Finding the pressure that gives Ru (hcp) a chosen basal-plane Drude plasma energy

For Ru (hcp), I searched for the pressure that gives a basal-plane Drude plasma energy of 8.739 eV within 0.010 eV, using calculations with PBEsol in the unnamed code. The settings available to me were 0, 2.5, 5, 7.5 and 10 GPa, and no others.

At 0 GPa, where I began, the value came out as 8.555 eV. Since I had started at one end of the range and the result was too low, I could only move in one direction. I chose 2.5 GPa next, and it gave 8.612 eV. From a linear estimate based on the last two runs, the target should be at about 8.1 GPa. I ran the closest available setting, 7.5 GPa, and got 8.732 eV. That is close enough to the target of 8.739 eV, and the search ended after three runs.